A crystal with the wanted elastic constant C11 among crystals of space group P-6m2

I search 9 crystals of space group P-6m2 for an elastic constant C11 of 488.63 GPa, within 20.00 GPa. Each candidate gets its own optB88-vdW calculation in CP2K 2026.2.

We already have the formation energy for every candidate from earlier calculations. They are:

| candidate | formation energy (eV/atom) |
|---|---|
| HfVN2 | -1.4865 |
| NbMoN2 | -0.9228 |
| GaInS2 | -0.7298 |
| WMo3Te8 | -0.1245 |
| TaReS4 | -0.9399 |
| WMoSe4 | -0.5931 |
| GaInSe2 | -0.5477 |
| InSe | -0.5259 |
| WMoTe2Se2 | -0.3331 |

For crystals of space group P-6m2, earlier results show the elastic constant C11 mostly falling as the formation energy rises. I use this to pick the next candidate. The first candidate is TaReS4, with an elastic constant C11 of 162.50 GPa. The result falls short, so a crystal with a lower formation energy comes next. For HfVN2 (-1.4865 eV/atom) I get 482.08 GPa. This lies within the tolerance, so the search ends with this crystal after two runs.